The question is which of the 14 crystals of space group P3m1 that contain selenium reaches an elastic constant C33 of 97.3 GPa within 4.0 GPa. Each candidate gets its own calculation with PET-MAD-S 1.6 in UPET.

The candidates and their mean nearest-neighbour distances from earlier calculations are listed in the table.

| candidate | mean nearest-neighbour distance (Å) |
|---|---|
| Hg3TeSeS | 2.6504 |
| Zn2SeS | 2.3732 |
| Cd2HgSeS2 | 2.5792 |
| Cd6Te2SeS3 | 2.6088 |
| Zn2BeSeS2 | 2.2403 |
| Cd3TeSeS | 2.6325 |
| Zn3HgTe2Se2 | 2.5562 |
| ScAuSe2 | 2.5850 |
| Mg3Zn4CdSe8 | 2.4913 |
| MgCdHgSe3 | 2.6219 |
| Hg6TeSe2S3 | 2.6163 |
| MgCu7Se2S6 | 2.2655 |
| Zn3TeSeS | 2.4279 |
| MgSnTeSe | 2.7334 |

The candidates are crystals of space group P3m1 that contain selenium. In earlier results for such crystals, a larger mean nearest-neighbour distance mostly went with a lower elastic constant C33. This rule guides the search.

The search starts with Zn2SeS. The result is 129.3 GPa. This is above the target. A candidate with a larger mean nearest-neighbour distance is needed, and Mg3Zn4CdSe8 (2.4913 Å) is chosen. It gives 98.7 GPa. This is the crystal sought. The search took two runs.